Task: determine the biaxial strain in the (100) plane for which the density of BeO (P4_2/mnm) equals 2.83 g/cm³ to within 0.01 g/cm³, using r2SCAN calculations in VASP. The runs are restricted to 0, +1, +2 and +3 %, and no other settings are available.

Run 1 at +1 %: 2.87 g/cm³. The current result is too high. Given that stretching a crystal usually lowers its density, +2 % is the sensible next choice, and it yields 2.83 g/cm³. The result agrees with the target of 2.83 g/cm³ within the tolerance, so no further runs are needed.